## Band gap as a criterion for choosing among crystals that contain oxygen

The question considered here is which of 14 crystals that contain oxygen has a band gap of 3.5 eV, within 0.2 eV. The band gap is calculated for one candidate at a time with HSE06@PBE in GPAW. These calculations start from structures that had been relaxed with PBEsol.

The following table gives the mean atomic mass of every candidate, which is available beforehand:

| candidate | structure | mean atomic mass (u) |
|---|---|---|
| Mg2GeSe2O2 | Cm | 44.45 |
| KCNO | Pbcm | 20.28 |
| Sn2Pb4P2O13 | Imm2 | 63.63 |
| La2ZrPbO6 | P2_1/c | 67.22 |
| MgHfO3 | cubic perovskite | 50.16 |
| Si3GeO8 | P-4 | 23.74 |
| La2LuYO6 | Pm | 63.77 |
| HfSnO4 | Pnc2 | 60.20 |
| KSbO2 | R-3m | 48.21 |
| LuPO4 | P6_222 | 44.99 |
| In6MoO12 | R-3 | 51.41 |
| MgSiO3 | R3c | 20.08 |
| SiO2 | R32 | 20.03 |
| YGa2InO6 | P-3m1 | 43.92 |

Among crystals that contain oxygen, a higher mean atomic mass has generally gone together with a smaller band gap in earlier results, and the search makes use of this.

1. For Si3GeO8, the first candidate, the calculation yields 7.1 eV.
2. Being too high, this result points to a crystal with a higher mean atomic mass. The choice falls on MgHfO3 (50.16 u), which yields 2.3 eV.
3. Drawing a straight line through the last two points, one expects the target at a mean atomic mass of roughly 43.55 u. YGa2InO6, with 43.92 u, lies nearest to this and yields 3.5 eV.

This crystal is the one sought, and the search concludes after three runs.